## Which of the crystals that contain indium has the wanted formation energy?

Out of 11 crystals that contain indium, which one has a formation energy of -0.4760 eV/atom (within 0.1000 eV/atom)? To find out, we calculated the formation energy for the candidates one after the other, using PBEsol in VASP. We start from the volumes per atom of the candidates, which were calculated before:

| candidate | structure | volume per atom (Å³) |
|---|---|---|
| In4Cu3AgS8 | C2 | 21.521 |
| In6Sb5N | Pm | 30.632 |
| Al2Ga3InAs6 | P31m | 23.607 |
| In4Sb3N | P-4m2 | 28.666 |
| YV2InO8 | I-4 | 11.283 |
| Al5InSb5As | Pm | 29.056 |
| Ga2In2Sb3As | Pmm2 | 29.939 |
| InGe | NiAs type | 23.706 |
| ScInB2O6 | R-3 | 10.237 |
| VMnInB2 | C2/m | 10.688 |
| ZnIn2GeO6 | I4/m | 11.009 |

For crystals that contain indium, a larger volume per atom usually goes along with a higher formation energy, based on earlier results. This helped us choose the next candidate.

First we calculated Al5InSb5As: -0.1356 eV/atom.

This is higher than we want, so we went to In4Sb3N, whose volume per atom of 28.666 Å³ is smaller. We get 0.1540 eV/atom.

Against our rule of thumb, In4Sb3N ends up further from the target. This shows that the volume per atom is not the only thing that counts, so we continued the search. To lower the result, we selected a crystal with a smaller volume per atom: Al2Ga3InAs6, at 23.607 Å³. Its calculation yields -0.3200 eV/atom.

Following a straight line through the last two points, the target should be at a volume per atom of roughly 21.942 Å³. In4Cu3AgS8 (21.521 Å³) is the closest remaining candidate, and it gives -0.4538 eV/atom.

This crystal fits the target of -0.4760 eV/atom, and the search ends after four runs.